The question is which of 15 zinc vacancies has a defect formation energy of 0.99 eV, within 0.20 eV. I calculate the defect formation energy with PBEsol in the unnamed plane-wave code, one candidate at a time.

Earlier calculations give the outward shift of the neighbours for each candidate, as follows.

\begin{tabular}{lrrr}
\hline
candidate & crystal structure & defect & mean outward shift of neighbours (Å) \\
\hline
ZnF2 & Pbcn & Zn vacancy, cell of 23 atoms & 0.2 \\
NaScZn4As4 & P2/m & Zn vacancy (7-fold site), cell of 29 atoms & -0.1 \\
Zn4SiSnO8 & I-4 & Zn vacancy, cell of 27 atoms & 0.1 \\
Mg3Zn3SeS5 & P3m1 & Zn vacancy (site 2 of 3), cell of 47 atoms & 0.1 \\
Zn3CdAs8 & C222 & Zn vacancy (site 2 of 2), cell of 23 atoms & 0.0 \\
Zn2SiO4 & I-42d & Zn vacancy, cell of 27 atoms & 0.1 \\
ZnGeSb2 & I-42d & Zn vacancy, cell of 31 atoms & -0.3 \\
BaZnAsF & P4/nmm & Zn vacancy, cell of 31 atoms & 0.0 \\
MgZn3O4 & Cm & Zn vacancy (site 1 of 3), −2.4\% biaxial strain in the (11-20) plane, cell of 31 atoms & 0.2 \\
ScZn3GaO6 & R3m & Zn vacancy (site 3 of 3), cell of 32 atoms & 0.3 \\
Zn2InCuSe4 & I-42m & Zn vacancy, cell of 31 atoms & -0.2 \\
Ti2ZnCdO6 & R3 & Zn vacancy, cell of 39 atoms & 0.1 \\
ZnAgPt2 & Pmmm & Zn vacancy, +1\% biaxial strain in the (100) plane, cell of 31 atoms & 0.0 \\
Zn3TeSeS & P3m1 & Zn vacancy (next to 1 S and 3 Se), cell of 35 atoms & -0.1 \\
ZnAl3C3 & R3m & Zn vacancy, cell of 27 atoms & 0.1 \\
\hline
\end{tabular}

I picked the candidate using earlier results for zinc vacancies, where the defect formation energy is mostly higher when the outward shift of the neighbours is larger.

1. The first calculation, for the Zn vacancy in Zn3TeSeS, gives a defect formation energy of 2.84 eV.
2. Above the target, so next comes the Zn vacancy in Zn2InCuSe4, whose outward shift of the neighbours is smaller at -0.2 Å. It gives 2.22 eV.
3. The value lies above the target, which points to a smaller outward shift of the neighbours. The next candidate is the Zn vacancy in ZnGeSb2, with -0.3 Å, and it yields 1.05 eV.

That is within tolerance of the target, so this is the crystal the search was for.